## Screening crystals of space group P-3m1 that contain oxygen for a target density

We search 14 crystals of space group P-3m1 that contain oxygen for one with a density of 4.95 g/cm³, give or take 0.20 g/cm³, running r2SCAN in the unnamed plane-wave code for one candidate at a time.

For guidance we list the known mean atomic mass of each candidate:

```
candidate   mean atomic mass (u)
LaGa2BiO6                     58
BaSr2Hf3O9                    66
Sr3Zr2NbO9                    45
Ba2CaHf3O9                    66
Ag2GePbO4                     70
ScInCu2O4                     44
TiSiO4                        23
ZrGe3Sn2O9                    46
Bi2O3                         93
Hf4In2BO                     121
Gd2O3                         72
Ca2CdO3                       40
Zr2GeO6                       39
Sr3TaNb2O9                    52
```

For crystals of space group P-3m1 that contain oxygen, earlier results link a higher mean atomic mass to a higher density in most cases. That guides which candidate comes next. We start with Sr3Zr2NbO9 and get 5.44 g/cm³. Since the value is too high, we try Ca2CdO3, which has a lower mean atomic mass (40 u). Result: 4.94 g/cm³. The result meets the target of 4.95 g/cm³, so this crystal is the answer.